Setting the volume per atom of ScTaCl8 (P2) by biaxial strain in the (001) plane

I ran optB88-vdW in CP2K 2026.2 to find the biaxial strain in the (001) plane at which ScTaCl8 (P2) reaches a volume per atom of 26.43 Å³. The tolerance was 0.06 Å³. I can only run it at -1, 0, +1 and +2 %.

At -1 %, the first result is 25.58 Å³.

The current value is too low. The relevant fact here is that stretching a crystal usually gives it more volume. Following it, the next setting is +1 %. That run gives 26.40 Å³. That is within the tolerance, so the search stops here.